Here the strain along [001] under uniaxial stress serves as the setting to be tuned. The goal is a density of 12.128 g/cm³ for Rh (fcc), within 0.008 g/cm³, as calculated with optB88-vdW in CP2K. Each calculation must use one of the settings -3, -2, -1 and 0 %. Settings outside this list are not available.

The first run, at 0 %, gives 12.023 g/cm³. It is known that stretching a crystal usually lowers its density. With the current value too low, this fixes the side on which the next setting lies. The run at -2 % gave 12.110 g/cm³. The direction was correct, but the step was too short. At -3 %, the result is 12.150 g/cm³. The settings -3 % and -2 % are adjacent in the available range. The target, 12.128 g/cm³, falls between their results. Neither result is within the tolerance, so no setting meets the target. The nearest result comes from -2 % and is 12.110 g/cm³. Linear interpolation between the two places the target at about -2.5 %.